### Finding a chosen mean nearest-neighbour distance among crystals of space group C2 that contain oxygen

Which of 10 crystals of space group C2 that contain oxygen has a mean nearest-neighbour distance of 1.949 Å, within 0.010 Å? The mean nearest-neighbour distance is calculated for one candidate at a time. The calculations use PBEsol in VASP.

The table below shows the known mean atomic mass of each candidate.

<table>
<tr><th>candidate</th><th>mean atomic mass (u)</th></tr>
<tr><td>TiGe4SnO12</td><td>36.06</td></tr>
<tr><td>K2SnPbO3</td><td>64.59</td></tr>
<tr><td>TiSiO4</td><td>23.32</td></tr>
<tr><td>SnO2</td><td>50.24</td></tr>
<tr><td>Li2Ta2SiGeO10</td><td>39.78</td></tr>
<tr><td>YTiTa2O8</td><td>52.22</td></tr>
<tr><td>Li4YNbO6</td><td>25.46</td></tr>
<tr><td>TaNb3Ga4O16</td><td>41.44</td></tr>
<tr><td>BaTi2O5</td><td>39.13</td></tr>
<tr><td>MgZn3Si4O12</td><td>26.24</td></tr>
</table>

The choice is guided by earlier results. In crystals of space group C2 that contain oxygen, the mean atomic mass and the mean nearest-neighbour distance mostly rise together. A higher mean atomic mass points to a larger mean nearest-neighbour distance.

1. The first calculation is for Li2Ta2SiGeO10. It gives a mean nearest-neighbour distance of 1.786 Å.
2. The value falls short. So the search moves to a higher mean atomic mass. Next is YTiTa2O8, with 52.22 u. It yields 1.960 Å.
3. Draw a straight line through the last two results. It reaches the target near a mean atomic mass of 51.43 u. The closest remaining candidate is SnO2, with 50.24 u. Its result is 1.948 Å.

This crystal meets the target of 1.949 Å. The search is complete.